# Locating a target maximum gap near the Fermi level among gallium-doped crystals

A crystal with a maximum gap near the Fermi level of 0.294 eV, within 0.050 eV, was searched for among 10 gallium-doped crystals. To this end, the maximum gap near the Fermi level was computed with CP2K 2026.2, using PBE, for one candidate at a time. Below, the distance to the site's neighbours known from earlier calculations is tabulated for each of the candidates.

```
candidate  crystal structure                             defect  mean distance to neighbours (Å)
GeAsSe                     –  Ga-doped, sheet, cell of 24 atoms                           2.4899
SiGe                     R3m         Ga-doped, cell of 32 atoms                           2.4191
ZnCdSe2                 P3m1         Ga-doped, cell of 32 atoms                           2.6113
GeO2                P4_2/mnm         Ga-doped, cell of 24 atoms                           1.9819
SnPbTeS                  R3m         Ga-doped, cell of 28 atoms                           2.8730
HfGeSn2O8               Cmm2         Ga-doped, cell of 24 atoms                           2.0414
ZrSiC2                P6_3mc         Ga-doped, cell of 32 atoms                           2.1125
Li2AlInS4                I-4         Ga-doped, cell of 32 atoms                           2.3204
Si5Ge3                 P-43m         Ga-doped, cell of 32 atoms                           2.4464
SiSnC2                 I-42d         Ga-doped, cell of 32 atoms                           2.1138
```

Candidates were selected with the help of earlier results for gallium-doped crystals, which show that a larger distance to the site's neighbours mostly coincides with a smaller maximum gap near the Fermi level.

For Ga-doped HfGeSn2O8, the first candidate, the maximum gap near the Fermi level was calculated as 1.613 eV. This result is too high, so a crystal with a larger distance to the site's neighbours was chosen next: Ga-doped Si5Ge3, whose distance to the site's neighbours is 2.4464 Å. It gave 0.530 eV. Fitting a straight line to the last two results pointed to a distance to the site's neighbours of about 2.5347 Å. Next was Ga-doped GeAsSe, with 2.4899 Å, the nearest available. Result: 1.665 eV. Contrary to expectation, the value obtained for Ga-doped GeAsSe lies further from the target, showing that the distance to the site's neighbours alone does not govern the outcome. The search was continued. Since the value exceeded the target, Ga-doped SnPbTeS, with a larger distance to the site's neighbours of 2.8730 Å, was calculated next, yielding 0.200 eV. Since the value fell short of the target, Ga-doped ZnCdSe2, with a smaller distance to the site's neighbours of 2.6113 Å, was calculated next, yielding 0.321 eV. With this value, the crystal sought was found, and no further candidates were examined.